Which of 13 crystals of space group Pmm2 has a band gap of 3.15 eV, within 0.10 eV? The band gap is calculated for one candidate at a time with PBE0 in VASP 6.6.1. The calculations start from structures that had been relaxed with PBEsol.

The following table gives the mean atomic mass, which is known for all candidates.

```
candidate	mean atomic mass (u)
AlGaInAs3	73
SnPbBi2O6	84
Na2HgGeO4	48
ZrTiGe2O6	38
Ga4As3P	67
ScTi2TlS6	54
Sc2SnPbO6	51
LiZr2BiSe6	87
Si3GeO8	24
AlInSbAs	85
GaAlP2	40
Si5Ge3	45
Ba4ZrTi2SnO12	52
```

Earlier results for crystals of space group Pmm2 show that those with a higher mean atomic mass mostly have a smaller band gap. This tendency guides the choice among the candidates.

1. The first candidate is Na2HgGeO4, with a band gap of 1.65 eV.
2. This is too low, so a crystal with a lower mean atomic mass comes next: Si3GeO8, whose mean atomic mass is 24 u. It gives 6.75 eV.
3. A linear estimate from the last two results places the target near a mean atomic mass of 41 u. The closest remaining candidate is GaAlP2 (40 u), which yields 2.98 eV.
4. The last two results define a straight line that reaches the target at a mean atomic mass of about 39 u. The nearest candidate still available is ZrTiGe2O6, with 38 u, and its result is 3.16 eV.

The search thus ends with this crystal, which meets the target within the tolerance.